Which strain along [1-100] under uniaxial stress gives ZrMoN2 (P-3m1) the mean nearest-neighbour distance we want

At what strain along [1-100] under uniaxial stress does the mean nearest-neighbour distance of ZrMoN2 (P-3m1) come to 2.1952 Å, to within 0.0007 Å? I looked for it with LDA, run in SIESTA 5.4.2. The settings available to me are -2, -1, 0, +1 and +2 %, and nothing in between.

Starting at 0 %, I got 2.1993 Å.

The current value is too high. The relevant fact here is that stretching a crystal usually moves its atoms apart. Following it, the next setting is -1 %. That run gives 2.1952 Å.

This is close enough to 2.1952 Å. The search ends after two runs.